Finding the share of S replaced by Se that gives MoTeS (single layer) the wanted band gap

At which share of S replaced by Se does the band gap of MoTeS (single layer) reach 1.463 eV, within 0.006 eV? We answer this with calculations using rSCAN in GPAW 26.7.0. Keep in mind that the structures were first relaxed with PBEsol, and only then were the values calculated with another method. For this question, the runs are limited to 0, 25, 50, 75 and 100 %. Other settings cannot be computed here.

The calculation at 50 % comes first and gives 1.365 eV. Since the value is too low and we do not yet know which way to go, we add a run at 0 %, which gives 1.253 eV. With a straight line through the two latest results, we expect the target near 94 %. The nearest setting we have is 100 %, and there we get 1.466 eV. We have hit the target of 1.463 eV closely enough, so no more runs are needed. In total the search took three runs.